# Which of the sheets that contain arsenic has the wanted ionisation energy

Which of 10 sheets that contain arsenic has an ionisation energy of 10.130 eV, within 0.090 eV? To find out, I calculated the ionisation energy with HSE06@PBE in GPAW for one candidate after another. The structures used here had already been relaxed with r2SCAN+D3(BJ). Earlier calculations give the band gap for all candidates. I list them below.

```json
[
  {"candidate": "AsPO4", "form": "2 layers", "band gap (eV)": 6.125},
  {"candidate": "GeAsSe", "form": "2 layers", "band gap (eV)": 2.576},
  {"candidate": "AsPTe3", "form": "2 layers", "band gap (eV)": 0.689},
  {"candidate": "As2S3", "form": "2 layers", "band gap (eV)": 2.962},
  {"candidate": "SbAsO4", "form": "2 layers", "band gap (eV)": 4.799},
  {"candidate": "As2Te3", "form": "2 layers", "band gap (eV)": 0.885},
  {"candidate": "B2AsN", "form": "single layer", "band gap (eV)": 2.151},
  {"candidate": "As2O3", "form": "2 layers", "band gap (eV)": 5.014},
  {"candidate": "GeAs", "form": "single layer", "band gap (eV)": 2.110},
  {"candidate": "As2Se3", "form": "2 layers", "band gap (eV)": 1.175}
]
```

Among sheets that contain arsenic, the earlier calculations mostly pair a larger band gap with a higher ionisation energy. I applied this rule only to sheets that contain arsenic when choosing the next candidate. The first candidate was As2O3. Its ionisation energy came out as 6.718 eV. Since the result was too low, the next candidate needed a larger band gap. I chose AsPO4, with 6.125 eV, and got 10.084 eV. With this result within the tolerance, the search is over after two runs, and this is the crystal I was after.